At what thickness of a film with (010) faces does the surface energy of TiVSi4 (Amm2) come to 1.899 J/m², within 0.010 J/m²? To find out, we ran PBE calculations in the unnamed code at several settings. Because runs can only be done at 3.5, 5.2, 7 and 8.7 Å, the question has to be settled at one of these settings.

The first run, at 8.7 Å, gives 1.745 J/m². Since the extreme setting we began with gave a value that was too low, the search could only proceed in one direction. Running 5.2 Å next gave 1.895 J/m². This lies within the tolerance of the target, so the search ends here, after two runs.